We run SIESTA 5.4.2 with RPBE on ZrHf2O6 (P-3m1) and change the pressure until the band gap lands on 3.68 eV, within 0.01 eV. The structures we start from come out of an earlier relaxation with r2SCAN, not with the method used here. Here the calculations cover 0, 5, 10 and 15 GPa and no other settings.

Our first try is at 5 GPa, and it comes out at 3.59 eV. That lands below the target. To see which way to go, we run a second time at 0 GPa and get 3.54 eV. The linear estimate from the last two runs puts the target at about 14.0 GPa. So we go to 15 GPa, the nearest setting we have, which gives 3.68 eV. This one lands close enough to 3.68 eV, inside the tolerance, and the search ends.

The table below lists every run from above, in the order we ran them.

```
pressure (GPa)  band gap (eV)
5                        3.59
0                        3.54
15                       3.68
```